Calculations with SOGGA in VASP 6.6.1 serve to locate the biaxial strain in the (110) plane at which YN (rock salt) reaches a mean nearest-neighbour distance of 2.4020 Å, within 0.0020 Å. The available settings were limited to -1.6, -0.8, 0, +0.8 and +1.6 %.

A first run is made at 0 % and gives 2.4225 Å.

It is known that stretching a crystal usually moves its atoms apart. With the current value too high, this points to −0.8 %, and the result there is 2.4032 Å. That result lies close enough to 2.4020 Å, so no further run is needed.